For Na2SrSnO4 (P-6m2) I look for the strain along [0001] under uniaxial stress at which the band gap comes to 1.83 eV, within 0.01 eV, using GLLB-SC calculations in GPAW 26.7.0. For the structures I relied on a prior relaxation with PBE, a separate method from the one behind these numbers. I can only run the calculation at -1.6, -0.8, 0, +0.8 and +1.6 %, so I will restrict the search to these settings.

My first calculation is at 0 %. It gives 1.77 eV. So far the result is too low, but one point alone does not show the direction. At −0.8 % I obtain 1.74 eV. Drawing a straight line through the last two results, I expect the target near +1.60 %. I take the closest available setting, +1.6 %, and get 1.84 eV. The result lies within the tolerance of the target, so I am done after three runs.